Looking for the share of Ga replaced by B that puts the density of GaP (wurtzite) at 3.58 g/cm³ to within 0.10 g/cm³, using PET-MAD-S 1.6 calculations in UPET. The available settings are limited to 0, 33.3, 50, 83.3 and 100 %, and the answer must be sought among these.

At 0 % the first run comes out at 4.13 g/cm³.

Since the first run already used an extreme setting and its value was too high, the search can only move one way. 33.3 % is next and gives 3.98 g/cm³.

Still not there, though the direction is right. At 83.3 % we get 3.33 g/cm³.

A straight line through the last two runs hits the target at about 64 %. The nearest available setting is 50 %, which gives 3.82 g/cm³.

The target of 3.58 g/cm³ falls between the results for 50 % and 83.3 %, two neighbouring settings, but neither is within the tolerance. The closest is 50 %, at 3.82 g/cm³. A straight line between the two results reaches 3.58 g/cm³ at about 66 %.